The aim was a mean nearest-neighbour distance of 2.535 Å for ZrTiSi4 (Amm2), to within 0.001 Å, by adjusting the strain along [010] under uniaxial stress. The calculations used PET-OMAD-S in UPET. Please keep in mind that only -1, -0.5, 0, +0.5 and +1 % can be computed. Intermediate settings are not accessible.

At 0 %, the calculation gives 2.529 Å.

At this point the result is too low. It is known that stretching a crystal usually moves its atoms apart, so the search moves to +1 %. This gives 2.535 Å.

With the result inside the tolerance, the search stops at this point.